For CF4 (C2/c), the pressure is sought at which the change in volume per atom comes to −23.2 % (within 0.6 %). The runs use rVV10 in the unnamed plane-wave code. Only the settings 2, 4, 6 and 8 GPa are available for runs.

Starting at 2 GPa, the result is −12.5 %. Since the first run sat at one end of the range and came out too high, only the settings on the opposite side are left. 4 GPa is next and gives −18.3 %. By a straight line through the last two points, the target lies at about 5.7 GPa. 6 GPa is nearest and gives −22.2 %. The step helped but did not reach the target. A run further on, at 8 GPa, yields −25.1 %. No setting meets the target. 6 GPa and 8 GPa are neighbours whose results bracket −23.2 %, but neither lies within the tolerance. The closer is 6 GPa, with −22.2 %. A straight line between the two reaches −23.2 % at about 6.7 GPa.